# Target phonon-limited hole mobility at 300 K along the stress of BaAlGeH (P3m1): search over the strain along [0001] under uniaxial stress

We search for the strain along [0001] under uniaxial stress that gives BaAlGeH (P3m1) a phonon-limited hole mobility at 300 K along the stress of 83.5 cm²/(V s) within 0.8 cm²/(V s). The phonon-limited hole mobility at 300 K along the stress is calculated with PBEsol in Quantum ESPRESSO. Mobilities combine HSE06 bands (VASP) with GGA electron–phonon couplings (Quantum ESPRESSO). Only the settings -1.6, -0.8, 0, +0.8 and +1.6 % are available for calculation.

The first run, at -0.8 %, gives 86.4 cm²/(V s).

Too high a value results. A second run at +0.8 % is made to find the direction and gives 80.8 cm²/(V s).

A linear estimate gives about +0.03 %. The nearest setting that can be used is 0 %. It gives 83.0 cm²/(V s).

The target is met within the tolerance. The search ends with this run.

The table below summarizes the runs described above in their original sequence.

```
strain (%),phonon-limited hole mobility at 300 K along the stress (cm²/(V s))
-0.8,86.4
0.8,80.8
0,83.0
```